Using VASP with PBEsol, we calculate the density of 11 crystals that contain tantalum one at a time until one comes within 0.30 g/cm³ of 6.71 g/cm³. Below we list the mean atomic mass, which is already available for all candidates.

```
candidate,structure,mean atomic mass (u)
TaMo2N3,P-3m1,69.15
TaNbB2O8,Pmma,35.29
TaMo2CN2,Cm,68.81
ZrTaB2,P4/mmm,73.45
Ta2InSnS4,P-6m2,90.46
HfTa2NbC4,R3m,85.17
TaWCN,Pmm2,97.70
Na2TaMn3O8,R-3m,37.12
Ta3W2C5,Immm,97.06
TaSi2,I4/mmm,79.04
TaVMoP3,P3m1,70.13
```

Earlier results for crystals that contain tantalum show that those with a higher mean atomic mass mostly have a higher density, which helps guide the choice here. The search opens with TaMo2N3, and its density is 11.33 g/cm³. With the result above the target, we try TaNbB2O8, whose mean atomic mass of 35.29 u is lower. Its result is 6.63 g/cm³. So this crystal is the one sought, found in two runs.